Target: a band gap of 4.2 eV, within 0.2 eV, among 14 crystals of space group C2. Each candidate is calculated separately with PBEsol in GPAW 26.7.0. The geometries used here were relaxed with PBE first.

The candidates, with their mean atomic mass, which is known already:

```
candidate  mean atomic mass (u)
HfSiSn2O8                    48
YInGe2O7                     42
ZnGa4HgS8                    57
SiGe3S8                      42
InB3O6                       24
LiFeAs2O7                    30
ZrHf2CN2                     81
TiSi2O6                      22
ScB3O6                       17
Ta3NbP4                      95
AuB3O6                       33
ScAlN2                       25
LiAlAs2O7                    27
W2MoSiGe5                    95
```

The choice leans on earlier results for crystals of space group C2, where a higher mean atomic mass has mostly meant a smaller band gap. The first run is for AuB3O6: 0.0 eV. That's too low, so next is a crystal with a lower mean atomic mass: ScB3O6, at 17 u. It gives 4.2 eV. That is the one. Finished after two runs.